### The longitudinal speed of sound of crystals that contain potassium and the choice of a suitable crystal

From 10 crystals that contain potassium, a crystal is to be identified whose longitudinal speed of sound is 3.7 km/s, within 0.1 km/s. The longitudinal speed of sound is obtained one candidate at a time from PET-MAD-S 1.6+D3(BJ) calculations in UPET 0.3.1.

Earlier calculations provide the mean nearest-neighbour distance for every candidate, as shown below.

| candidate | structure | mean nearest-neighbour distance (Å) |
|---|---|---|
| Rb5KF6 | C2/m | 2.73 |
| KSbS2 | R-3m | 2.88 |
| K2Ca2BrCl5 | Cmmm | 2.82 |
| Cs7KF8 | Fm-3m | 2.91 |
| K4Ag2BiAs | Amm2 | 3.01 |
| CsKF2 | P4/mmm | 2.85 |
| K4AgAuP2 | C2/m | 2.85 |
| KCoO2 | R-3m | 2.11 |
| CsK2P | Heusler | 3.48 |
| Rb2KF3 | C2/c | 2.71 |

Among crystals that contain potassium, the longitudinal speed of sound has in earlier results mostly fallen as the mean nearest-neighbour distance rises, and the search is guided accordingly. The first crystal calculated is K4AgAuP2, with a result of 3.4 km/s. The value is too low. Taking Rb5KF6 next, whose mean nearest-neighbour distance is 2.73 Å and thus smaller, gives 3.8 km/s. This crystal is therefore the one sought, and the search ends.